The aim here is to find the share of Al replaced by Ga at which the lattice parameter b of Al2AsP (R3m) comes to 3.9266 Å, within 0.0008 Å. Each step is a PBEsol calculation run in VASP 6.6.1. Calculations are available only at 0, 16.7, 66.7, 83.3 and 100 %, so the answer has to be one of these settings.

The search opens with a run at 0 %, which gives 3.9414 Å.
Too high at the outermost setting: the remaining candidates all lie on one side. Moving to 16.7 %, we obtain 3.9385 Å.
Drawing a straight line through the last two results, we expect the target near 85 %. We therefore run at 83.3 %, the closest available setting, and obtain 3.9251 Å.
Between 16.7 % and 83.3 % the result must cross the target. At 66.7 %, within that interval, we obtain 3.9289 Å.
Here the search finds no suitable setting. 3.9266 Å falls between the results of 66.7 % and 83.3 %, two neighbouring settings, and both lie outside the tolerance. The closest result is that of 83.3 %, namely 3.9251 Å, and a linear interpolation suggests 77 %.

The following table summarises each run in turn, from first to last.

| share replaced (%) | b (Å) |
|---|---|
| 0 | 3.9414 |
| 16.7 | 3.9385 |
| 83.3 | 3.9251 |
| 66.7 | 3.9289 |